# Sb4Te3Se2S (Cm): the biaxial strain in the (001) plane that gives a chosen strain normal to the plane

Goal: the biaxial strain in the (001) plane at which the strain normal to the plane of Sb4Te3Se2S (Cm) reaches 1.7 %, within 0.2 %. Calculations use PBE+D3(BJ) in VASP. The choice is limited to -2, -1, +1 and +2 %. Runs at other settings are not possible.

First setting +1 %. The value comes out as -0.8 %.

The value so far is too low. It is known that a crystal that is stretched in a plane usually gets thinner across it. So the next setting is -2 %. It gives 1.7 %.

This lies within the tolerance. The search ends.